The task is to find, among 12 crystals that contain calcium, one with a minimum direct gap of 5.125 eV within 0.100 eV. Candidates are calculated one after another using PBE0@PBE in GPAW. Structural relaxation was done beforehand, with PBE. Each candidate is listed below together with its mean atomic mass, which is known in advance.

| candidate | mean atomic mass (u) |
|---|---|
| BaCaYBiO6 (F-43m) | 57.13 |
| CaMgTeSe (R3m) | 67.74 |
| Ca4HfO6 (R-3c) | 39.53 |
| BaCaSn2O6 (P4/mmm) | 51.08 |
| CaBi2O4 (spinel) | 74.58 |
| CaZr2PbO6 (Pmm2) | 52.57 |
| CaZn3O4 (Pm) | 37.53 |
| CaO (rock salt) | 28.04 |
| CaTa2O6 (P4_2/mnm) | 55.33 |
| CaBi2O4 (R3m) | 74.58 |
| CaMgF4 (Cmcm) | 23.40 |
| CaMgTe4 (P2_1/c) | 95.80 |

Earlier results for crystals that contain calcium show that those with a higher mean atomic mass mostly have a smaller minimum direct gap, and we use this to guide the choice.

1. First, BaCaYBiO6 is calculated, giving a minimum direct gap of 4.376 eV.
2. The value lies below the target, and the next choice is therefore CaZr2PbO6, with a lower mean atomic mass of 52.57 u. Its result is 5.380 eV.
3. The last two results, joined by a straight line, point to a mean atomic mass near 53.73 u. We therefore try CaTa2O6 (55.33 u), the nearest remaining candidate, and obtain 5.073 eV.

That is within the tolerance, so the search ends here after three runs.